## How the strain along [1-100] under uniaxial stress can be chosen to give Ti3Co3Si2Ge (P-6) a set uniaxial stress

We now ask at which strain along [1-100] under uniaxial stress the uniaxial stress of Ti3Co3Si2Ge (P-6) reaches -4.89 GPa, to within 0.70 GPa, and we answer this with calculations using LDA in SIESTA 5.4.2. We should keep in mind that runs are possible only at -2.4, -1.2, +1.2 and +2.4 %.

The search opens with a run at +2.4 %, which gives 5.41 GPa.

We know that more stretching needs more tensile stress. With the current value too high, this points us toward +1.2 %, and the run there gives 2.87 GPa.

A linear estimate from the last two runs places the target near -2.5 %. The nearest setting we can use is -2.4 %, and there the calculation gives -6.38 GPa.

We know now that the target lies between the values at -2.4 % and +1.2 %. A run at -1.2 %, in between, gives -3.07 GPa.

The target of -4.89 GPa falls between the results for -2.4 % and -1.2 %, two adjacent settings, and neither is close enough to count. We therefore report the closer one, -2.4 %, with -6.38 GPa, and note that a linear estimate puts the target at about -1.9 %.